The aim is to identify, among 8 crystals that contain bromine, one with an effective hole mass of 0.530 mₑ (within 0.030 mₑ), calculating candidates one after another with vdW-DF-cx in SIESTA 5.4.2. The band gap of each candidate, known from earlier calculations, is listed in the following table.

| candidate | structure | band gap (eV) |
|---|---|---|
| LiAsBr4 | C2/m | 1.9 |
| Cu3AgBr4 | P-43m | 0.8 |
| Cs5Br2Cl3 | Cmmm | 5.1 |
| CuAg3Br4 | P-43m | 0.8 |
| Na4Br3F | Pm-3m | 4.4 |
| GaSBr | Pmmn | 1.3 |
| CsPbBr3 | cubic perovskite | 1.6 |
| Sc2H3Br3 | R32 | 1.8 |

Among crystals that contain bromine, a larger band gap has mostly gone with a larger effective hole mass in earlier results, and the choice of candidates follows this trend.

Calculation starts with CsPbBr3, which gives 0.151 mₑ.

Since the value falls short, a candidate with a larger band gap comes next. That is LiAsBr4 (1.9 eV), which gives 0.951 mₑ.

Joining the last two results by a straight line gives an estimated band gap of about 1.7 eV, and Sc2H3Br3, with 1.8 eV, is the closest candidate left. Its result is 0.520 mₑ.

This crystal is therefore the one sought, and the search ends here.